**Screening crystals that contain germanium for a wanted value of the formation energy**

This experiment searches 14 crystals that contain germanium for a formation energy of -1.494 eV/atom, allowing 0.090 eV/atom either way. Each candidate is calculated separately with PBE, using the unnamed plane-wave code. For each candidate, the table lists the volume per atom obtained in earlier calculations.

<table>
<tr><th>candidate</th><th>structure</th><th>volume per atom (Å³)</th></tr>
<tr><td>Sr2RuGeO6</td><td>I4/m</td><td>12.023</td></tr>
<tr><td>Zn2SiGeN4</td><td>P2_1</td><td>11.726</td></tr>
<tr><td>TiGe3O8</td><td>Immm</td><td>10.006</td></tr>
<tr><td>LuNbSiGeO8</td><td>I-4m2</td><td>11.582</td></tr>
<tr><td>LiOsGe2O6</td><td>Fm-3m</td><td>11.444</td></tr>
<tr><td>Zr2Ge2TeO</td><td>P4mm</td><td>18.927</td></tr>
<tr><td>SiGe</td><td>R-3m</td><td>21.999</td></tr>
<tr><td>GeO2</td><td>P6_422</td><td>16.861</td></tr>
<tr><td>Si4Ge3C</td><td>P3m1</td><td>18.886</td></tr>
<tr><td>GeSnPbC</td><td>Pmm2</td><td>24.416</td></tr>
<tr><td>Ti2Ge2TeO</td><td>P4mm</td><td>16.958</td></tr>
<tr><td>GeO2</td><td>P3_121</td><td>14.396</td></tr>
<tr><td>Li2GeSe2S</td><td>Cc</td><td>22.963</td></tr>
<tr><td>TiGeO3</td><td>cubic perovskite</td><td>11.685</td></tr>
</table>

The choice of candidates is guided by a trend seen in earlier results for crystals that contain germanium: where the volume per atom is larger, the formation energy is mostly higher as well.

The first candidate is LuNbSiGeO8, with a formation energy of -2.569 eV/atom. Since the value is too low, the next crystal should have a larger volume per atom. The choice is Ti2Ge2TeO, at 16.958 Å³, and it yields -0.658 eV/atom. Joining the last two results by a straight line gives a volume per atom of roughly 14.606 Å³ for the target. The nearest candidate left is GeO2 (P3_121) (14.396 Å³), and it gives -1.587 eV/atom. Because the last result falls short of the target, GeO2 (P6_422) is taken next for its larger volume per atom of 16.861 Å³. Its result is -1.524 eV/atom. The result matches the target of -1.494 eV/atom within the tolerance, and this crystal is the one sought. The search ends after four runs.